# Finding the biaxial strain in the (001) plane at which Al2O3 (Pna2_1) reaches a target strain normal to the plane

We sought the biaxial strain in the (001) plane at which the strain normal to the plane of Al2O3 (Pna2_1) reaches −0.61 %, within 0.10 %, using PET-OMat-S+D3(BJ) calculations in UPET 0.3.1. Runs can be carried out only at -2, -1, +1 and +2 %, with no intermediate settings.

Starting at −2 %, we obtain 1.46 %. So far the value is too high. It is known that a crystal that is stretched in a plane usually gets thinner across it, and the search therefore continues with −1 %, for which we obtain 0.75 %. According to a linear estimate from the last two runs, the target is reached at about +0.9 %. At +1 %, the closest available setting, we find −0.64 %. With this result inside the tolerance, the search stops, having taken three runs in total.